## Search among crystals of three elements for a target density of states near the Fermi level

Among 12 crystals of three elements, a crystal with a density of states near the Fermi level of 0.45 states/eV per atom, within 0.02 states/eV per atom, is sought. Calculations with LDA in CP2K are carried out for one candidate after another. Relaxation of the crystal structures had been carried out with rev-vdW-DF2 in advance.

Known values of the mean atomic mass for the candidates are given in the following table.

```
candidate        mean atomic mass (u)
BSbN2 (C2/m)                     40.1
MgCdTe2 (P-6m2)                  98.0
Hg2TeSe (C2/m)                  151.9
ZnCdO2 (P4/nmm)                  52.4
Fe2AsCl (P4mm)                   55.5
B2AsN (P3m1)                     27.6
BSbN2 (Pmmn)                     40.1
ScBN2 (Cmm2)                     20.9
CdCuO2 (P4/mmm)                  52.0
CrCuTe2 (P-4m2)                  92.7
Fe2TeSe (P4mm)                   79.6
Cd2TeSe (C2/m)                  107.8
```

The choice was guided by earlier results for crystals of three elements, in which the density of states near the Fermi level is mostly higher where the mean atomic mass is higher.

1. First, CrCuTe2 is calculated, giving a density of states near the Fermi level of 0.59 states/eV per atom.
2. With the result too high, Fe2TeSe is taken next, as its mean atomic mass of 79.6 u is lower. It gives 0.81 states/eV per atom.
3. The result for Fe2TeSe does not follow the rule of thumb and lies further from the target. Other factors besides the mean atomic mass evidently play a part. The search continues. With the result too high, ScBN2 is taken next, as its mean atomic mass of 20.9 u is lower. It gives 0.24 states/eV per atom.
4. A crystal with a higher mean atomic mass is required, as the last value is too low. Fe2AsCl, whose mean atomic mass is 55.5 u, yields 0.44 states/eV per atom.

The target 0.45 states/eV per atom is thereby met, so this crystal was taken as the one looked for.